One of 12 crystals of space group P-3m1 that contain tin with an elastic constant C11 of 116 GPa, within a tolerance of 3 GPa, is sought. The candidates are calculated in turn with PBE, using the unnamed code.

For each candidate, the volume per atom has already been calculated. The values are given below.

```
candidate   volume per atom (Å³)
MgSnPb4Te6                33.540
Sn3Te2S                   30.039
AuPtSn2                   22.217
Mg2SnSe3                  23.373
SnPb2Te2Se                32.750
NiPtSn2                   19.209
SnPb2Se3                  29.325
ZnNiSn2                   19.746
CuPtSn2                   20.176
AuRhSn2                   21.289
AgPtSn2                   22.457
PdPtSn2                   20.825
```

In earlier results for crystals of space group P-3m1 that contain tin, the elastic constant C11 mostly falls as the volume per atom rises, a larger volume per atom going with a lower elastic constant C11. This trend guides the selection. A value of 93 GPa results for Mg2SnSe3, the first candidate. Since the value falls short of the target, a candidate with a smaller volume per atom is chosen, namely NiPtSn2 (19.209 Å³). The calculation yields 157 GPa. A straight line through the last two points meets the target at a volume per atom of about 21.877 Å³. The candidate nearest to this among those left is AuPtSn2 (22.217 Å³), which gives 117 GPa. The target of 116 GPa is met within the tolerance, and the search among the crystals ends here.